### Searching over the biaxial strain in the (001) plane for a target mean nearest-neighbour distance in BP (zinc blende)

We look for the biaxial strain in the (001) plane that brings the mean nearest-neighbour distance of BP (zinc blende) to 1.933 Å, with a tolerance of 0.002 Å, using PBEsol calculations in VASP. Calculations can only be run at the following settings: -2.4, -1.2, 0, +1.2 and +2.4 %.

We start at 0 %, which gives 1.958 Å.
At this stage the value is too high. We know that stretching a crystal usually moves its atoms apart, so we move to -1.2 % and obtain 1.946 Å.
From a straight line through the two most recent points, the target lies near -2.5 %. At -2.4 %, the nearest available setting, the result is 1.934 Å.
This result is close enough to the target, so no further runs are needed.